To find which of 17 crystals that contain indium came to a Debye temperature of 465.73 K, within 20.00 K, candidates were calculated singly in UPET with PET-MAD-S 1.6. Below, each candidate is listed with its mean nearest-neighbour distance, taken from earlier calculations.

| candidate | structure | mean nearest-neighbour distance (Å) |
|---|---|---|
| Al3In3PN5 | P3m1 | 1.9996 |
| ScGa2In3N6 | Cm | 2.0309 |
| Zn2GaIn3Te8 | C2 | 2.6903 |
| YIn4N5 | R-3m | 2.3423 |
| AlGaInP3 | Cm | 2.3903 |
| Al3Ga2InPN5 | Cm | 1.9680 |
| NbInS2O2 | Cmmm | 2.1606 |
| Al2GaIn3As3N3 | Cm | 2.1072 |
| AlGaIn2SbAs3 | Pm | 2.5390 |
| LaAlInN3 | P3m1 | 2.2821 |
| Sc2InN3 | P-3m1 | 2.2553 |
| Sc3InN4 | R-3m | 2.2500 |
| In2AsN | P-4m2 | 2.3287 |
| YSc2InAs4 | I4/mmm | 2.8187 |
| AlInSbN | Cm | 2.1753 |
| Al2GaIn2Sb5 | R3m | 2.7068 |
| GaIn5SbP5 | Pmm2 | 2.5421 |

For crystals that contain indium, earlier results indicated that the Debye temperature was mostly lower where the mean nearest-neighbour distance was larger. This rule guided the search.

First, LaAlInN3 was taken, giving a Debye temperature of 381.91 K.

A candidate with a smaller mean nearest-neighbour distance was needed because the result was too low. NbInS2O2, with 2.1606 Å, gave 419.71 K.

Taking a linear estimate through the two latest results, the target corresponded to a mean nearest-neighbour distance of about 2.0127 Å. Al3In3PN5 came nearest with 1.9996 Å and gave 459.75 K.

The result for Al3In3PN5, 459.75 K, met the target, so no further candidates were calculated.